Task: among 10 films that contain sodium, find one with an electron affinity of 0.919 eV to within 0.100 eV. Candidates are calculated one after another with PBEsol in Quantum ESPRESSO 7.5. For a start, here is the band gap of each candidate from earlier calculations.

| candidate | crystal structure | film | band gap (eV) |
|---|---|---|---|
| NaLaO2(11-20) | R-3m | 7.3 Å | 2.44 |
| CsNa3O2(100) | C2/m | 6.7 Å | 1.05 |
| NaCl(110) | rock salt | 15.8 Å | 4.38 |
| NaLiV2O6(001) | C2/c | 5.4 Å | 3.18 |
| NaNO2(100) | Imm2 | 3.5 Å | 2.83 |
| NaBH4(001) | P4_2/nmc | 11.6 Å | 5.79 |
| Na2CdSnS4(001) | I-42m | 13.1 Å | 0.72 |
| NaGeNO(100) | Pca2_1 | 11.2 Å | 2.31 |
| Na3Bi(0001) | P6_3/mmc | 4.8 Å | 0.18 |
| RbNaF2(110) | P4/mmm | 5.3 Å | 4.50 |

The choice is guided by earlier results for films that contain sodium, where a larger band gap mostly came with a smaller electron affinity.

First candidate: NaLiV2O6(001), with an electron affinity of 3.945 eV. Too high, so we chose NaBH4(001), with a larger band gap of 5.79 eV. It gives 0.959 eV. So this crystal is the one the search was after. Done after two runs.